Calculations with r2SCAN in VASP 6.6.1 are used to find the biaxial strain in the (001) plane that gives GeO2 (Pccn) a minimum direct gap of 3.592 eV, with a tolerance of 0.030 eV. Runs are available at 0, +1.5, +3 and +4.5 % and at no intermediate or further settings.

The run at +4.5 % is the first and gives 3.402 eV. With the first run at the edge of the range giving too low a value, the search could only move in one direction. +1.5 % was therefore used next and gave 3.801 eV. A linear estimate from the last two results gives about +3.1 %. The closest setting that can be used is +3 %, and it gives 3.612 eV. This meets the target within the tolerance. The search stops here, with three runs made in total.